We search 12 crystals of space group Cm that contain oxygen for a density of 5.3 g/cm³, within 0.1 g/cm³, calculating one candidate at a time with PBEsol in GPAW 26.7.0. The following table lists the mean atomic mass of each candidate, which is already available.

| candidate | mean atomic mass (u) |
|---|---|
| NbVO5 | 31.98 |
| Co2WSnO7 | 48.40 |
| WMo2TeO12 | 43.46 |
| Si2GeO6 | 24.98 |
| MgZn3Cd2O6 | 45.10 |
| YScO3 | 36.37 |
| Ba3TiAl2O8 | 45.84 |
| RbPTeH2O3 | 36.76 |
| CaMg2ZnCd2O6 | 39.57 |
| HfGe3O8 | 43.70 |
| TaBi2SbO8 | 70.72 |
| LaTi2SbO6 | 45.24 |

Among crystals of space group Cm that contain oxygen, a higher mean atomic mass has mostly gone with a higher density in earlier results, and the search uses this as a guide.

We start with HfGe3O8, which gives 6.1 g/cm³. The value is too high, so we turn to RbPTeH2O3, whose mean atomic mass is lower at 36.76 u. Its result is 3.5 g/cm³. A linear estimate from the last two results places the target near a mean atomic mass of 41.56 u. The closest remaining candidate is WMo2TeO12, at 43.46 u, with 5.3 g/cm³. This crystal satisfies the tolerance and is the one looked for, and the search concludes after three runs.